## A target effective hole mass among crystals of four elements

Among 8 crystals of four elements, find one with an effective hole mass of 1.1 mₑ to within 0.1 mₑ. Each candidate needs its own PBEsol calculation in VASP 6.6.1.

We start from known values. Earlier calculations give the band gap listed here for each candidate.

| candidate | band gap (eV) |
|---|---|
| GaIn4BP6 (Cm) | 0.4 |
| Al2Ga2InAs5 (Imm2) | 0.6 |
| Mg3Zn4HgS8 (R3m) | 1.8 |
| ScAl2InO6 (P2_1/c) | 2.6 |
| Al2GaSb2P (Imm2) | 0.4 |
| CsLaMoO5 (P4/nmm) | 3.1 |
| Al4Ga2Sb3P3 (Pm) | 0.3 |
| AlAgSeS (Cc) | 1.4 |

Among crystals of four elements, a larger band gap mostly goes with a larger effective hole mass. We use this to choose the next candidate. We begin with AlAgSeS. It gives 0.4 mₑ. A larger band gap should bring the value up. So we try CsLaMoO5, at 3.1 eV. The result is 2.8 mₑ. Drawing a straight line through the last two results suggests a band gap of about 1.9 eV. Next is Mg3Zn4HgS8, which comes nearest with 1.8 eV. It returns 0.5 mₑ. The result is below the target. We move to ScAl2InO6, with a larger band gap of 2.6 eV. Its result is 1.5 mₑ. No match, then. The band gap of the wanted crystal ought to lie between 1.8 eV and 2.6 eV. That follows from the results and from the rule that guided the search. Yet none of the remaining candidates has a band gap in that range. The best result was for ScAl2InO6: 1.5 mₑ.